## Finding the shear strain between [11-20] and [1-100] that gives HfMoN2 (P-6m2) a chosen Fermi velocity

For HfMoN2 (P-6m2), what shear strain between [11-20] and [1-100] gives a Fermi velocity of 4.887 ×10⁵ m/s within 0.001 ×10⁵ m/s? Calculations with PBEsol, done in VASP, will tell us. Runs were not possible at arbitrary settings. We could use 0, +1.5, +3 and +4.5 % and no others.

Our first calculation is at 0 %. The result is 4.890 ×10⁵ m/s. With the starting setting at one extreme and its result too high, the remaining options all lay in one direction. Following that direction, +3 % was run next and gave 4.862 ×10⁵ m/s.

With the target between the values found at 0 % and +3 %, +1.5 % is a sensible next choice, as it lies between them. It yields 4.885 ×10⁵ m/s. We were not able to reach the target within the tolerance. It lies between the results for 0 % and +1.5 %, two neighbouring settings, and no setting exists between them. The best we can report is +1.5 %, with 4.885 ×10⁵ m/s. A linear estimate places the target of 4.887 ×10⁵ m/s at about +0.9 %.